### Setting the density of Zr2AgC (P6_3/mmc) by adjusting the biaxial strain in the (0001) plane

This section determines the biaxial strain in the (0001) plane for which Zr2AgC (P6_3/mmc) attains a density of 7.12 g/cm³, to within 0.01 g/cm³, using PET-OMat-S calculations in UPET. The calculations are possible at the settings -1, -0.5, 0, +0.5 and +1 % and at no others.

Starting at 0 %, the calculation returns 7.20 g/cm³. So far the value is too high. Since stretching a crystal usually lowers its density, the next setting should lie on the side that corrects this, and +1 % was chosen. It gave 7.12 g/cm³. The value now agrees with the target of 7.12 g/cm³ within the tolerance, and the search is complete after two runs.